Calculations with SevenNet-0+D3(BJ) in SevenNet were run for TaAsO5 (Pnma) to find the share of Ta replaced by Nb giving a lattice parameter a of 11.7931 Å, within 0.0030 Å. The available settings were 0, 25, 50, 75 and 100 %, and no runs were made at other values.

We started at 75 %, which gave 11.8087 Å. Because the value was too high and one run could not tell the direction, the next run was placed at 50 %. It gave 11.7938 Å. That result was close enough to 11.7931 Å, so the search stopped after two runs.